### Finding the pressure that gives In3CuAg2Au9 (P3m1) the density we want

For In3CuAg2Au9 (P3m1), we look for the pressure that brings the density to 13.711 g/cm³, within 0.040 g/cm³. Each run uses PBE in SIESTA. The runs are limited to 0, 2, 4, 6 and 8 GPa, and nothing in between.

The first run, at 0 GPa, gives 12.845 g/cm³. Right now we are too low. Here the physics helps: pressure raises the density. That points us to 2 GPa, which gives 13.096 g/cm³. A straight line through our last two results says about 6.9 GPa. We pick 6 GPa, the setting nearest to it, and get 13.538 g/cm³. A straight line through the last two runs hits the target at about 7.6 GPa. The nearest setting we can use is 8 GPa, and it gives 13.739 g/cm³. We are within the tolerance now, so we can stop. In total it takes four runs.

Let's put every run in one table, in the order we made them.

```json
[
  {"pressure (GPa)": 0, "density (g/cm³)": 12.845},
  {"pressure (GPa)": 2, "density (g/cm³)": 13.096},
  {"pressure (GPa)": 6, "density (g/cm³)": 13.538},
  {"pressure (GPa)": 8, "density (g/cm³)": 13.739}
]
```